At which strain along [11-20] under uniaxial stress does BaTiO3 (R3m) reach a density of 6.021 g/cm³, within 0.004 g/cm³? This is determined by calculations with PBEsol in the unnamed plane-wave code. No runs are provided outside the set 0, +0.75, +1.5 and +2.25 %.

Starting value: 6.101 g/cm³ at 0 %.

The current value is too high. Since stretching a crystal usually lowers its density, the next setting is +0.75 %, which gives 6.082 g/cm³.

Continuing in the same direction, the run at +1.5 % gives 6.055 g/cm³.

A linear estimate based on the last two runs gives +2.44 %. The closest available setting is +2.25 %. It yields 6.019 g/cm³.

This value meets the target within the tolerance, and the search is finished after four runs.